Screening films with (010) faces by ionisation energy

For 11 films with (010) faces, an ionisation energy of 6.158 eV is sought, within 0.080 eV. One candidate at a time is calculated, using PBE0@PBE in GPAW 26.7.0. The crystal structures were relaxed beforehand with LDA. This is a different method.

Earlier work provides band gap for each candidate, as listed in the following table.

| candidate | crystal structure | film | band gap (eV) |
|---|---|---|---|
| Al3GaSbAs3(010) | Cm | 4.1 Å | 3.0 |
| ZrHfO4(010) | Pmmn | 7.1 Å | 6.1 |
| Ga3AlAs4(010) | Cm | 5.9 Å | 2.1 |
| ZnCdHgS3(010) | Imm2 | 4.0 Å | 3.5 |
| ZnCd2Te2Se(010) | Imm2 | 4.3 Å | 3.1 |
| Li2TaNbN4(010) | C2/m | 7.6 Å | 2.4 |
| MgZn2SeS2(010) | – | 12 Å, Se at the surface | 4.1 |
| ZrO2(010) | P2_1/c | 7.8 Å | 4.2 |
| ZnCd2Te2S(010) | Imm2 | 8.6 Å | 2.5 |
| MgZn2S3(010) | Cc | 17.2 Å | 4.6 |
| Si2GeN4(010) | P2_1/m | 4.4 Å | 2.7 |

Among films with (010) faces, a larger band gap has mostly been found together with a higher ionisation energy. The choice of candidates is guided by this. The search begins with ZnCdHgS3(010). It gives 6.640 eV. Too high a value is found. Next comes Si2GeN4(010), whose band gap is smaller, at 2.7 eV. The result is 7.109 eV. For Si2GeN4(010), the value moved the wrong way. The band gap is therefore not the only factor. The search goes on. As the value is too high, I went on to Ga3AlAs4(010), whose band gap of 2.1 eV is smaller. The calculation gives 6.095 eV. This crystal meets the requirement. The search is finished after three runs.